Which of 8 films with (001) faces that contain oxygen has a surface energy of 1.95 J/m², within 0.06 J/m²? To find out, the surface energy is calculated with rigid-ion Morse in LAMMPS for one candidate at a time.

The table that follows lists the mean nearest-neighbour distance of each candidate, taken from earlier calculations.

```
candidate     crystal structure    film  mean nearest-neighbour distance (Å)
Ba2MnO3(001)               C2/c   6.3 Å                               2.2494
SrMgO2(001)                Pnma  16.3 Å                               2.1310
GeSnO4(001)             P-42_1m  12.2 Å                               1.8882
Sr2TiO4(001)             I4/mmm   6.3 Å                               2.1827
ScAlO3(001)                Pnma   7.4 Å                               1.9191
MgSiO3(001)                C2/m  16.7 Å                               1.6800
Ba2SnO4(001)             I4/mmm  13.3 Å                               2.2689
SrZnO2(001)                Pnma  16.9 Å                               2.0934
```

Within films with (001) faces that contain oxygen, earlier results show the surface energy mostly falling as the mean nearest-neighbour distance rises, so that a larger mean nearest-neighbour distance points to a lower surface energy. This guides the selection.

The first candidate is SrMgO2(001), whose surface energy comes out at 1.13 J/m². This is too low, so a crystal with a smaller mean nearest-neighbour distance comes next: GeSnO4(001), with 1.8882 Å. It gives 2.82 J/m². The result lies above the target. The next candidate therefore has a larger mean nearest-neighbour distance, namely SrZnO2(001) at 2.0934 Å, and gives 1.15 J/m². Being too low, the value points to a smaller mean nearest-neighbour distance. Accordingly, ScAlO3(001) (1.9191 Å) is calculated next, giving 2.26 J/m². No further candidate remains whose mean nearest-neighbour distance lies between 1.9191 Å and 2.0934 Å, the range in which the results so far and the rule of the search locate a crystal with 1.95 J/m². The best approach to it was made by ScAlO3(001), at 2.26 J/m², and the search is concluded.